Among 14 crystals that contain oxygen, I searched for one with a mean nearest-neighbour distance within 0.0100 Å of 2.3386 Å, calculating the candidates one at a time with PBE+D3(BJ) in the unnamed code.

The table below gives the known mean atomic mass of every candidate.

```
candidate  structure  mean atomic mass (u)
Ti3Te2O4       P-3m1                  51.4
GaAgO2        P4/mmm                  52.4
TiO2        P4_2/mnm                  26.6
CuBiO2          P4mm                  76.1
LiGeH3O3      Pna2_1                  16.3
SnSb2O6           R3                  50.9
Co5SbO12        C2/m                  33.8
NaBiO2          P4mm                  66.0
NbI2O             C2                  90.7
SnPbO3          Cmcm                  74.8
SnPbO2          Pmma                  89.5
SnO2           I-42d                  50.2
CuScO2        P4/mmm                  35.1
W4S3O5            Cm                  76.0
```

For crystals that contain oxygen, earlier results indicate that a higher mean atomic mass mostly goes with a larger mean nearest-neighbour distance, and I chose the candidates with this in mind. A first run for GaAgO2 gives 2.0759 Å. The result lies below the target, so the next candidate was CuBiO2, with a higher mean atomic mass of 76.1 u. Its result is 2.1205 Å. That is too low, so I turned next to a crystal with a higher mean atomic mass: NbI2O, whose mean atomic mass is 90.7 u. It gives 2.3427 Å. So this is the crystal that the search was meant to find, reached after three runs.